The search covers 13 crystals of the NiAs type for a Young's modulus of 151.79 GPa ± 20.00 GPa. Each candidate is calculated separately with r2SCAN in VASP. Earlier calculations give the formation energy for each candidate:

| candidate | formation energy (eV/atom) |
|---|---|
| HfSe | -1.205 |
| InAu | -0.280 |
| AuSi | 0.210 |
| MoP | -0.638 |
| PtAs | -0.274 |
| MgS | -1.653 |
| PdTe | -0.358 |
| TiSi | -0.488 |
| TaC | -0.383 |
| NbS | -1.079 |
| MgTe | -0.998 |
| PdGe | -0.328 |
| VN | -1.252 |

The choice is guided by earlier results for crystals of the NiAs type: where the formation energy is higher, the Young's modulus is mostly lower. Candidate one, PdGe, yields 80.95 GPa. The value is too low. TiSi, whose formation energy is lower at -0.488 eV/atom, gives 126.88 GPa. Estimating linearly, the target corresponds to a formation energy of about -0.575 eV/atom. MoP, at -0.638 eV/atom, is run next and gives 384.32 GPa. The search rule, applied to the data collected, narrows the required formation energy to between -0.638 eV/atom and -0.488 eV/atom. None of the candidates still untested lies inside these limits. TiSi came closest, with 126.88 GPa. The search is therefore stopped without a crystal that meets the target of 151.79 GPa.